Finding the share of Ni replaced by Pt for a target volume per atom in Al3Ni2Ru (Cmmm)

At which share of Ni replaced by Pt does the volume per atom of Al3Ni2Ru (Cmmm) reach 14.2 Å³, within 0.1 Å³? We answer this with PET-OMat-S calculations in UPET 0.3.1. The calculations can be run at 0, 25, 50, 75 and 100 % and at no other settings.

The search begins at 75 %, with a result of 13.8 Å³. The value is too low. With a single point the direction is unclear, so we try 100 %, which gives 14.2 Å³. This meets the target of 14.2 Å³ within tolerance, and the search ends after two runs in total.